I looked for the pressure at which the mean nearest-neighbour distance of Si3C2 (Imm2) comes to 1.947 Å, within 0.003 Å, using PBE in SIESTA. We can only run the calculations at 0, 5, 10, 15 and 20 GPa.

At 20 GPa, the first run gives 1.918 Å.
The value so far is too low. Since pressure usually brings the atoms closer together, the next run was 10 GPa, which gave 1.949 Å.
This lies within the tolerance of the target, which ends the search.